Target: uniaxial stress of 0.7 GPa for ZrSnO3 (P4mm), within 0.1 GPa. Setting to vary: strain along [110] under uniaxial stress. Calculations with PBEsol in SIESTA. The available settings are -1, -0.5, +0.5 and +1 %. Nothing in between can be run.

Run 1, at +1 %, gives 1.3 GPa. The result is too high. From physics, more stretching needs more tensile stress. So the search goes to −0.5 %. It gives −0.8 GPa. A line through the last two points hits the target near +0.57 %. Closest option is +0.5 %. Got 0.7 GPa. This meets the target of 0.7 GPa. Done after three runs.